Using PBE in VASP, we search for the strain along [001] under uniaxial stress at which the minimum direct gap of Ba2TiSnO6 (P4/mmm) equals 2.491 eV to within 0.010 eV. In answering this, we are restricted to the settings at which a run can be made, namely 0, +1, +2 and +3 %.

Starting at +2 %, we obtain 2.464 eV. We are below the target and need a second point to see which way to go. At 0 % the calculation gives 2.570 eV. We know now that the target lies between the values at 0 % and +2 %. A run at +1 %, in between, gives 2.517 eV. The neighbouring settings +1 % and +2 % give results on either side of the target of 2.491 eV, yet neither falls within the tolerance. The closer of the two is +1 %, with 2.517 eV, and a straight line between the two results would reach the target at about +1.5 %.